## Pressure needed for a given lattice parameter a of FeSi (P2_13)

For FeSi (P2_13), the pressure is adjusted until the lattice parameter a comes to 4.3819 Å, within 0.0030 Å. The lattice parameter a is calculated with PBEsol in VASP. Runs are available only at 0, 4, 8 and 12 GPa.

The first run, at 0 GPa, gives 4.4060 Å. So far the result is too high. Because pressure usually shortens the lattice parameters, the search moved to 8 GPa. That run gave 4.3608 Å.

The last two runs, joined by a straight line, point to about 4.3 GPa. The next run is at 4 GPa, the nearest setting. It gives 4.3826 Å. No further runs are needed. The tolerance is met.

Below is a table of all runs from this description, listed in order of execution.

\begin{tabular}{lr}
\hline
pressure (GPa) & a (Å) \\
\hline
0 & 4.4060 \\
8 & 4.3608 \\
4 & 4.3826 \\
\hline
\end{tabular}